## Adjusting biaxial strain in the (001) plane to reach a target strain normal to the plane for BaO (rock salt)

Search over biaxial strain in the (001) plane for BaO (rock salt): the strain normal to the plane should come to 1.77 % within 0.20 %. Calculations: r2SCAN, the unnamed code. The available settings are -2.4, -1.2, +1.2 and +2.4 %, and no runs can be made at other values.

At +1.2 % the calculation gives -0.85 %.

Current value: too low. It is known that a crystal that is stretched in a plane usually gets thinner across it. This points to -2.4 % as the next setting, and it gives 1.87 %.

That lies close enough to the target of 1.77 %, and the search stops here after two runs.

An interpolation between runs gives about -2.27 % for exactly 1.77 %.